**Strain along [100] under uniaxial stress required for a given volume per atom of Zr2Pb4Sb2O13 (Imm2)**

At which strain along [100] under uniaxial stress does the volume per atom of Zr2Pb4Sb2O13 (Imm2) equal 14.786 Å³, within 0.020 Å³? PET-OMat-S calculations in UPET 0.3.1 are used to answer this. Runs are available at -3.6, -2.4, -1.2 and 0 % and at no intermediate or further settings.

The first run, at 0 %, gives 14.988 Å³. The result so far is too high. Since stretching a crystal usually gives it more volume, the next run used -2.4 %, which gave 14.823 Å³. The direction was right, but a larger step is needed. At -3.6 %, the result is 14.739 Å³. Neither -3.6 % nor -2.4 % gives a result within the tolerance, although 14.786 Å³ lies between the two, and no setting lies between them. Of the two, -2.4 % is closer, with 14.823 Å³. A linear estimate puts the target at about -2.9 %.

All runs described above are summarised in the following table in chronological order.

```
strain (%),volume per atom (Å³)
0,14.988
-2.4,14.823
-3.6,14.739
```